**Candidates from crystals of four elements for a required longitudinal speed of sound**

Aim: among 13 crystals of four elements, find one with a longitudinal speed of sound of 5.5 km/s (tolerance 0.1 km/s). Each candidate is calculated in turn with PET-OMAD-S, using UPET.

Mean nearest-neighbour distance for each candidate, from earlier calculations:

```
candidate    structure  mean nearest-neighbour distance (Å)
Ga2In2SbAs3       Pmm2                                2.537
Li2Cd4AuPt         R3m                                2.745
CuGePS             R3m                                2.214
AlGa7As6N2          R3                                2.143
Lu2Au2GeSn        P3m1                                2.770
VW2Si4Ge2         C2/m                                2.579
Zr2Ti2CN3          R3m                                2.178
LaZnGaPt           R3m                                2.688
HfTaVC3           Imm2                                2.166
BeCdSeS            R3m                                2.227
AlGaIn2As4        P3m1                                2.505
HfNb2Mo3N6       P-6m2                                2.163
ZnCd3TeSe3        P3m1                                2.587
```

Within crystals of four elements, earlier results suggest that a larger mean nearest-neighbour distance mostly means a lower longitudinal speed of sound. Candidates picked with that in mind.

For HfTaVC3, taken first, the calculated longitudinal speed of sound is 6.4 km/s.

Too high, so next a crystal with a larger mean nearest-neighbour distance: BeCdSeS (mean nearest-neighbour distance 2.227 Å), which gives 4.6 km/s.

A straight line through the last two results puts the target at a mean nearest-neighbour distance of about 2.196 Å. Nearest of those left is CuGePS, at 2.214 Å, and it gives 5.5 km/s.

This crystal meets the target of 5.5 km/s. Search ended after three runs.